The minimum direct gap of SiO2 (P3_121) should come to 6.38 eV, give or take 0.02 eV. We vary the pressure and compute the minimum direct gap with PBE in Quantum ESPRESSO 7.5. We can only run the calculations at 0, 3, 6 and 9 GPa.

Starting at 0 GPa yields 6.00 eV. After a first run at the end of the range that came out too low, only one direction is left. 6 GPa gives 6.29 eV.

A straight line through the last two runs reaches the target near 7.9 GPa. The closest available setting is 9 GPa, which gives 6.38 eV. The value is close enough. The search ends after three runs.

All runs described above are listed here in order.

```
pressure (GPa)	minimum direct gap (eV)
0	6.00
6	6.29
9	6.38
```